For Rb4Ca3CdCl12 (Im-3m), the question is which strain along [001] under uniaxial stress yields a band gap of 4.45 eV within 0.01 eV. Calculations with PBEsol, carried out in CP2K, provide the answer. The crystal structures entering these calculations had been relaxed with LDA in a prior step. No settings other than -0.75, 0, +0.75 and +1.5 % were considered in the runs.

A first calculation at 0 % gives a value of 4.52 eV. This is too high, and a single run does not show which way to go, so a second run is made at -0.75 %. It gives 4.54 eV. The last step went the wrong way, so the next run is on the other side, at +0.75 %. It gives 4.48 eV. Fitting a straight line to the last two results gives an estimate of about +1.50 %. The nearest available choice is +1.5 %, where the calculation returns 4.45 eV. With the result now inside the tolerance, the search ends. It required four runs in all.